Matching a prescribed mean nearest-neighbour distance within a set of crystals of space group P3m1

Among 11 crystals of space group P3m1, the aim is to find one with a mean nearest-neighbour distance of 2.653 Å, within 0.030 Å, calculating one candidate at a time with PBEsol in GPAW 26.7.0.

For all candidates, the known mean atomic mass is given in the following table.

| candidate | mean atomic mass (u) |
|---|---|
| LaScO3 | 46.4 |
| TaMoN2 | 76.2 |
| InNiAg2 | 97.3 |
| BSbN2 | 40.1 |
| RuWCN | 77.7 |
| Zn3Hg3Te5Se | 126.2 |
| Al3SbP2 | 44.1 |
| BeGeAs2 | 57.9 |
| ZnPbSeS | 95.9 |
| HfTaVC3 | 74.4 |
| BeHgS2 | 68.4 |

Within crystals of space group P3m1, earlier results show that the mean nearest-neighbour distance is mostly larger where the mean atomic mass is higher. This tendency guides the selection.

1. A first calculation for BSbN2 yields 1.732 Å.
2. The result is too low, so the next candidate should have a higher mean atomic mass: Zn3Hg3Te5Se, at 126.2 u, which gives 2.653 Å.

Zn3Hg3Te5Se meets the target with 2.653 Å, after two runs.